Problem: find the share of Sb replaced by As for which the lattice parameter a of In4Sb3P (Pmm2) is 4.301 Å, within 0.010 Å. Method: calculations with PBEsol, carried out in VASP. Calculations can only be carried out at the following settings: 0, 33.3, 66.7 and 100 %.

A first run is made at 0 %, and it gives 4.495 Å.

Next comes 33.3 %, which gives 4.418 Å. It is chosen because the first run, made at the extreme setting, gave a value that was too high, so only settings on the opposite side are left to try.

We are moving the right way but have not arrived yet, so we continue to 66.7 %. The result is 4.341 Å.

The last step went the right way but not far enough, so the next run is at 100 %, further on. It gives 4.270 Å.

Between the neighbouring settings 66.7 % and 100 % the result passes the target of 4.301 Å, but neither of them lands within the tolerance. Of the two, 100 % comes closest, giving 4.270 Å. Drawing a straight line between the two results, the target would be reached at about 85 %.